**Locating a target elastic constant C11 among crystals of space group P-43m**

The search concerns 9 crystals of space group P-43m, of which one with an elastic constant C11 of 679 GPa (within 30 GPa) is wanted. Each elastic constant C11 is calculated separately with GFN1-xTB in tblite 0.8.0.

The table below lists the volume per atom of the candidates as known from earlier calculations.

| candidate | volume per atom (Å³) |
|---|---|
| Si7Sn | 22.957 |
| In4SbP3 | 28.230 |
| NaAg3Cl4 | 26.834 |
| In4AsP3 | 26.917 |
| Al3GaP4 | 21.663 |
| LiAg3Cl4 | 24.625 |
| GeC7 | 7.133 |
| TaSi3Ge4 | 22.911 |
| SiC7 | 6.961 |

Among crystals of space group P-43m, a lower elastic constant C11 is mostly seen where the volume per atom is larger, according to earlier results. This guides the selection. An elastic constant C11 of 84 GPa is obtained for the first candidate, In4AsP3. The result falls short of the target, and a candidate with a smaller volume per atom is therefore chosen, namely GeC7 (7.133 Å³). It yields 694 GPa. This crystal is therefore the one sought, and the search is ended.